Consider Bi2Se3 (Pnma). Calculations with LDA in CP2K 2026.2 are used to find the biaxial strain in the (010) plane at which its mean nearest-neighbour distance equals 2.7861 Å, to within 0.0006 Å. The setting cannot be varied freely here, because results can be obtained at -4.5, -3, -1.5 and 0 % and at no other values.

Our first run is made at −3 %, and it gives 2.7906 Å. This is too high, and a single run does not tell us which way to go, so we make a second run at −4.5 %. It gives 2.7939 Å.

Drawing a straight line through the last two results, we expect the target near −1.0 %. We therefore run at −1.5 %, the closest setting available, and obtain 2.7863 Å. The result is within the tolerance of the target, so we stop here, having made three runs.

The following table brings the runs together in the order in which they were made, so the steps of the exercise can be followed at a glance.

```
strain (%)	mean nearest-neighbour distance (Å)
-3	2.7906
-4.5	2.7939
-1.5	2.7863
```